## A screen of films that contain nitrogen for a desired electron affinity

The question addressed here is which of 9 films that contain nitrogen has an electron affinity of 2.8 eV, within 0.1 eV. The electron affinity is calculated with rev-vdW-DF2 in CP2K for one candidate at a time. The calculations start from crystal structures that had already been relaxed with r2SCAN.

Earlier calculations have already provided the band gap for every candidate, and these values are collected below.

```
candidate          crystal structure    film  band gap (eV)
Ga2In2AsN3(11-20)                R3m   3.5 Å            1.6
Sc3In2N5(010)                   Immm   9.1 Å            1.3
MgSiN2(010)                   Pna2_1  12.9 Å            3.0
AlBN2(11-20)                     R3m   5.7 Å            2.7
Sn3N4(0001)                   P6_3/m   6.9 Å            0.3
GaAlN2(010)                       Cm   7.9 Å            2.2
Sc3AlN4(11-20)                  R-3m   7.8 Å            0.2
AlGa3PN3(010)                     Cm   6.7 Å            1.5
ScAl5N6(010)                    C2/m  13.2 Å            1.0
```

For films that contain nitrogen, earlier results indicate that a larger band gap mostly comes with a smaller electron affinity. This relation is used to direct the search.

1. The first candidate is ScAl5N6(010), and its electron affinity is calculated to be 3.8 eV.
2. With the value too high, the next choice is GaAlN2(010), which has a larger band gap of 2.2 eV and gives 3.7 eV.
3. Since this is too high, a crystal with a larger band gap is taken next: MgSiN2(010), with a band gap of 3.0 eV, which gives 2.8 eV.

This is accordingly the crystal that the search set out to find.